Which of 14 crystals that contain zinc has a formation energy of -1.3314 eV/atom, within 0.0700 eV/atom? The formation energy is calculated for one candidate at a time with MACE-MPA-0+D3(BJ) in MACE 0.3.16.

Known from earlier work, the volume per atom of each candidate is shown below.

| candidate | structure | volume per atom (Å³) |
|---|---|---|
| Mg2ZnCl6 | C2/m | 21.6 |
| Mg2ZnCdSe2S2 | Cm | 19.0 |
| MgZnCd2S4 | Cm | 23.0 |
| Zn5CdSe2S4 | P3m1 | 21.5 |
| ZnCO3 | R-3c | 9.7 |
| MgZnCd2Se4 | Pm | 26.6 |
| Ta2Zn2O7 | Fd-3m | 12.3 |
| MgZnSiO4 | I2_12_12_1 | 11.5 |
| Mg3Zn2O5 | I4/mmm | 9.6 |
| MgZnTe2 | R3m | 30.9 |
| Zn2AlGaIn2O8 | C2/m | 11.5 |
| Zn4Si3GeN8 | P-4 | 10.6 |
| ZnSn3O4 | Pmm2 | 18.0 |
| Cu2ZnSnS4 | I-42m | 19.6 |

For crystals that contain zinc, previous calculations show a trend: the volume per atom and the formation energy mostly rise together. A larger volume per atom therefore suggests a higher formation energy.

Starting with Zn5CdSe2S4, we obtain a formation energy of -0.7599 eV/atom. Too high. The next candidate should have a smaller volume per atom, so we take ZnSn3O4 (18.0 Å³). Its result is -1.3798 eV/atom. With a value this close to the target of -1.3314 eV/atom, this crystal is the answer, found after two runs.